We seek the biaxial strain in the (001) plane at which NbVO4 (Pc) has a density of 5.403 g/cm³, to within 0.009 g/cm³. The answer comes from PBEsol calculations run in VASP. Calculations are available only at -1.6, -0.8, 0, +0.8 and +1.6 %.

The initial run is made at 0 % and gives 5.314 g/cm³. The value so far is too low. It is known that stretching a crystal usually lowers its density. The next run therefore uses −1.6 %, which gives 5.406 g/cm³. This lies within the tolerance of the target, and the search ends.